Calculations with CHGNet 0.3.0+D3(BJ) in the chgnet package are used to search 16 crystals that contain oxygen. The target is a volume per atom of 11.296 Å³, with a tolerance of 0.300 Å³. One candidate is calculated at a time.

The mean atomic mass requires no new calculation. The table shows it for every candidate.

| candidate | structure | mean atomic mass (u) |
|---|---|---|
| GeO2 | I4_1/amd | 35 |
| Li2TaVO6 | R3 | 34 |
| SrCaTi2O6 | Cmcm | 32 |
| Ce2CdHgO6 | R32 | 69 |
| Ga2O3 | R-3 | 37 |
| GdO | zinc blende | 87 |
| Mg2ZnO3 | Immm | 27 |
| H4CN2O | Pnma | 8 |
| TaBiO4 | I4_1/amd | 76 |
| CaH2O2 | P-3m1 | 15 |
| LuVO4 | I4_1/a | 48 |
| Cd2SnO4 | Pbam | 58 |
| Ca2TiSnO6 | P4/mmm | 34 |
| TiSnPb2O6 | P4/mmm | 68 |
| SrTiO3 | I4/mcm | 37 |
| Bi2O3 | Fd-3m | 93 |

Earlier results for crystals that contain oxygen show a pattern. Those with a higher mean atomic mass mostly have a larger volume per atom. This guides the choice of candidates. The starting candidate is Bi2O3. The value obtained is 17.557 Å³. The result lies above the target. We therefore turn to a crystal with a lower mean atomic mass: Ga2O3, at 37 u. Its value is 10.346 Å³. A straight line through the last two results puts the target at a mean atomic mass of about 44 u. Of the remaining candidates, LuVO4 comes nearest, at 48 u. It gives 11.398 Å³. This is the crystal we were looking for.